This section describes a search among 9 crystals of space group P312 that contain oxygen for one whose band gap equals 1.504 eV, within 0.200 eV. Each candidate is calculated individually with PBE in Quantum ESPRESSO.

Values of the formation energy from earlier calculations are available for each candidate and are shown in the table below.

```
candidate  formation energy (eV/atom)
ScInCu2O4                     −1.7295
TaPbAsO6                      −1.8240
LaTaVO6                       −2.8935
LaZrTaO6                      −3.2416
NbPbAsO6                      −1.7445
LaTiTaO6                      −3.1690
SrMoGeO6                      −2.1258
AlGaIn2O4                     −1.7518
LaHfTaO6                      −3.2802
```

For crystals of space group P312 that contain oxygen, previous results indicate that the band gap is mostly smaller where the formation energy is higher. The next candidate is chosen on this basis.

The first candidate is LaHfTaO6, whose band gap comes out as 4.209 eV. This is too high, so a crystal with a higher formation energy is chosen next: SrMoGeO6, with a formation energy of −2.1258 eV/atom. It gives 1.919 eV. A straight line through the last two results places the target at a formation energy of about −1.9166 eV/atom. Of the remaining candidates, TaPbAsO6 comes closest, at −1.8240 eV/atom, and gives 1.526 eV. This crystal is therefore the one sought, and the search ends after three runs.